Searching crystals that contain oxygen for a wanted minimum direct gap

In this part we want to find which of 12 crystals that contain oxygen has a minimum direct gap of 3.9 eV, within 0.2 eV. The minimum direct gap is calculated for one candidate at a time with rVV10 in the unnamed code.

Here are the mean nearest-neighbour distances of all the candidates, as found in earlier calculations.

```
candidate         mean nearest-neighbour distance (Å)
CdSnO2 (P4/nmm)                                2.2532
CrMoO6 (P2_1/m)                                1.7161
CdGePb2O4 (I4mm)                               2.2471
ScTaPb2O6 (Pmm2)                               2.0763
H2C10SO2F4 (P-1)                               1.3241
H16C11O2 (P-1)                                 1.1596
ZnPbO2 (Pmma)                                  2.1200
HfTiO6 (Pm)                                    1.8054
PbO (Pbcm)                                     2.2839
GeO2 (CdI2 type)                               1.9536
CO2 (Pa-3)                                     1.1717
CO2 (Pbcn)                                     1.1721
```

Earlier results for crystals that contain oxygen show that those with a larger mean nearest-neighbour distance mostly have a smaller minimum direct gap. We used this to guide which candidate to try. We started with CO2 (Pbcn), which gives 6.3 eV. This is too high, so next we tried a crystal with a larger mean nearest-neighbour distance: CrMoO6, whose mean nearest-neighbour distance is 1.7161 Å. It gives 1.7 eV. The linear estimate from the last two results is a mean nearest-neighbour distance of about 1.4559 Å. We chose H2C10SO2F4, the nearest of those left at 1.3241 Å, and got 2.8 eV. That is where we had to stop. Our results and the search rule point to a mean nearest-neighbour distance somewhere between 1.1721 Å and 1.3241 Å, and none of the candidates left on the list sits in that range. H2C10SO2F4 came closest, with 2.8 eV.